## Al2GaBN4 (Pm): adjusting pressure to reach a set density

Runs with PET-OMat-S in UPET search for the pressure that brings the density of Al2GaBN4 (Pm) to 4.15 g/cm³, within 0.01 g/cm³. Runs are possible only at 0, 3, 6 and 12 GPa.

Starting at 0 GPa yields 4.09 g/cm³. So far the result is too low, and pressure raises the density. That points to 3 GPa, which gives 4.15 g/cm³. Here the search ends, since the result is within the tolerance.